This search seeks the strain along [1-100] under uniaxial stress at which the volume per atom of AlGa5P6 (P3m1) equals 21.07 Å³ within 0.01 Å³, computed with MACE-MPA-0 in MACE. Calculations are available only at -1, -0.5, 0, +0.5 and +1 %.

Starting at 0 % gives 20.97 Å³. The current value is too low, and stretching a crystal usually gives it more volume. The search therefore moves to +1 %, with 21.07 Å³. This is within tolerance of the target, and no further runs are needed.